### Screening crystals that contain aluminium by band gap

Which of 12 crystals that contain aluminium has a band gap of 4.396 eV, within 0.100 eV? We calculate the band gap for one candidate at a time, with LDA in PySCF. The geometries are those relaxed with PBEsol, not with the method used for the values. The mean atomic mass needs no new calculation. The table shows it for each candidate.

| candidate | structure | mean atomic mass (u) |
|---|---|---|
| Mn3AlC | Pm-3m | 41 |
| Al2AsP | P3m1 | 40 |
| AlB3N4 | P-43m | 14 |
| Al2GaInSe6 | P1 | 71 |
| GaAlAs2 | P3m1 | 62 |
| Al3InSb4 | Pm-3m | 85 |
| MgZnAl4O8 | F-43m | 23 |
| AlCu | NiAs type | 45 |
| LaScAl2O6 | R32 | 33 |
| AlBP2 | P3m1 | 25 |
| ZrAl | P4/mmm | 59 |
| AlBAs2 | R3m | 47 |

For crystals that contain aluminium, earlier results link the two properties: when the mean atomic mass is higher, the band gap is mostly smaller. We choose candidates with this in mind.

AlBAs2 goes first. It gives 0.406 eV. We need a higher value, so we move to a lower mean atomic mass. MgZnAl4O8 has 23 u and gives 4.385 eV. This crystal meets the target. No further calculation is needed.